To identify a crystal with a volume per atom of 12.43 Å³ (tolerance 0.20 Å³) among 11 crystals that contain scandium, candidates were calculated sequentially with LDA in Quantum ESPRESSO.

The mean atomic mass of each candidate is already known and is listed below.

```
candidate   structure  mean atomic mass (u)
YScInN3          C2/m                 48.45
ScAlGaInO6         R3                 35.25
YScGaN3          Imm2                 40.93
ScGaCu2O4       P-3m1                 38.22
Sc5P2N3          R-3m                 32.87
ScInCS           P3m1                 50.96
ScPt        CsCl type                120.02
Sc2AlInO6          R3                 32.77
Sc2Ru2AsP         P-6                 66.32
Sc5GaN6         P-62m                 31.55
YScGaN3          P3m1                 40.93
```

The selection uses a trend from earlier results for crystals that contain scandium: where the mean atomic mass is higher, the volume per atom is mostly larger.

1. For YScGaN3 (Imm2), the first candidate, the calculated volume per atom is 11.49 Å³.
2. Too low. Moving to a higher mean atomic mass, the next run is YScInN3 (mean atomic mass 48.45 u), with a result of 12.42 Å³.

This crystal is the one sought, and the search ends.